At which thickness of a film with (11-20) faces does the mean nearest-neighbour distance of IrRu (R-3m) reach 2.5991 Å, within 0.0006 Å? Calculations with PW91 in SIESTA are used to answer this. Calculations are available at 4.1, 5.4, 6.8 and 8.1 Å and at no other settings.

At 4.1 Å, the starting point, the result is 2.5455 Å. The first run was placed at one end of the range of settings, and its result came out too low. Only settings on one side are left to try, so the search moves to 6.8 Å, which gives 2.5974 Å. Moving the same way as before, but further, the next run at 8.1 Å gives 2.5989 Å. The target of 2.5991 Å is thereby met within the tolerance, after three runs in all.

Each of the runs discussed so far appears in the table that follows, arranged in order of execution.

```json
[
  {"thickness (Å)": 4.1, "mean nearest-neighbour distance (Å)": 2.5455},
  {"thickness (Å)": 6.8, "mean nearest-neighbour distance (Å)": 2.5974},
  {"thickness (Å)": 8.1, "mean nearest-neighbour distance (Å)": 2.5989}
]
```